We look for a maximum lasting d-shell moment of 2.818 μB, within 0.100 μB, among 11 crystals of two elements. One crystal is calculated at a time. The method is PBEsol+DMFT, and the program is w2dynamics. The input structures had been relaxed with r2SCAN+rVV10. The DMFT results are for the paramagnetic state at 600 K.

Previously calculated values of the maximum instantaneous d-shell moment are shown below. Each row is one candidate.

| candidate | max. instantaneous moment of a d shell (μB) |
|---|---|
| MoS2 (R3m) | 1.726 |
| MoSe2 (CdI2 type) | 1.797 |
| MnS2 (R-3m) | 3.384 |
| NiSe2 (CdI2 type) | 1.083 |
| MoSe2 (P6_3/mmc) | 1.756 |
| CoCl2 (CdI2 type) | 2.897 |
| RuSe4 (C2/m) | 1.368 |
| NiSe2 (P6_3/mmc) | 1.056 |
| VS2 (P6_3/mmc) | 1.798 |
| NiSe2 (Pbca) | 1.080 |
| CoCl2 (fluorite) | 2.925 |

The choice of candidate relies on earlier results for crystals of two elements. In those results, the maximum lasting d-shell moment is mostly larger where the maximum instantaneous d-shell moment is larger. First, NiSe2 (CdI2 type) is calculated. It gives 0.073 μB. This lies below the target. Next is CoCl2 (CdI2 type), whose maximum instantaneous d-shell moment is larger, at 2.897 μB. Its result is 2.875 μB. The value for CoCl2 (CdI2 type), 2.875 μB, is within the tolerance. The search is complete.